Among 12 crystals of four elements, one with a mean nearest-neighbour distance of 2.030 Å, within 0.030 Å, was searched for by calculating candidates one by one with PET-OMat-S+D3(BJ) in UPET.

Known values of the mean atomic mass for all candidates are given in the following table.

```
candidate            mean atomic mass (u)
Na2MoSnO6 (R-3)                     35.66
YAl2GaN4 (P3m1)                     33.58
SiGeSn4C4 (I-4)                     62.36
Sc2AlIn3N6 (P2/m)                   45.45
Ga8Te2Se3S3 (P3m1)                  71.63
Cd3HgTe3Se (Cm)                    124.95
Cd4TeSe2S (P-42m)                   95.91
Sb2As2Te3Se3 (C2/m)                101.31
Cd4Te2SeS (P-42m)                  101.98
HfSiCO6 (P1)                        34.95
GaTlSeS (P-6m2)                     96.28
Ga5SbAsP3 (P1)                      63.82
```

Guided by earlier results for crystals of four elements, candidates were chosen on the basis that a higher mean atomic mass mostly goes with a larger mean nearest-neighbour distance among them.

The first candidate, Sc2AlIn3N6, gives a mean nearest-neighbour distance of 2.203 Å. Being too high, the value calls for a lower mean atomic mass. For YAl2GaN4, with 33.58 u, the result is 1.947 Å. Following the linear estimate of about 37.43 u for the mean atomic mass, the next candidate was Na2MoSnO6 (35.66 u), which yields 2.015 Å. Accordingly, this is the crystal being sought, found after three runs.